# Searching crystals that contain gallium for a target entropy at 298 K

Which of 13 crystals that contain gallium has an entropy at 298 K of 39.42 J/(K·mol of atoms), within 1.00 J/(K·mol of atoms)? I calculate the entropy at 298 K with PBEsol in Quantum ESPRESSO, one candidate at a time. For each candidate, the volume per atom is available from earlier calculations:

| candidate | structure | volume per atom (Å³) |
|---|---|---|
| GaRu | CsCl type | 13.35 |
| Li2GaPd | F-43m | 13.55 |
| Sc2GaN3 | I4/mmm | 10.67 |
| AlGaAu | half-Heusler | 18.20 |
| Al2GaN3 | P-3m1 | 8.67 |
| GaSb | wurtzite | 28.54 |
| GaN | zinc blende | 11.38 |
| GaAlN2 | P3m1 | 10.93 |
| GaIr | CsCl type | 13.74 |
| Ga2SbP | P-4m2 | 24.07 |
| ScGaPd2 | Heusler | 15.56 |
| GaAlN2 | P-4m2 | 10.93 |
| GaBP2 | P-4m2 | 15.45 |

Among crystals that contain gallium, those with a larger volume per atom have mostly shown a higher entropy at 298 K in earlier results. I relied on this when selecting candidates.

My first calculation is for GaRu and gives 32.96 J/(K·mol of atoms). That is too low, so I take a crystal with a larger volume per atom next: AlGaAu, with 18.20 Å³. It gives 35.40 J/(K·mol of atoms). The last two results, joined by a straight line, suggest a volume per atom of about 26.19 Å³. I take Ga2SbP (24.07 Å³) as the nearest candidate left and get 32.68 J/(K·mol of atoms). Contrary to the rule of thumb, Ga2SbP took the value further from the target. The volume per atom clearly does not decide everything, and I go on. To bring the value up, I pick GaSb, with a larger volume per atom (28.54 Å³), and get 38.89 J/(K·mol of atoms). It matches the target of 39.42 J/(K·mol of atoms), so the search ends with this crystal.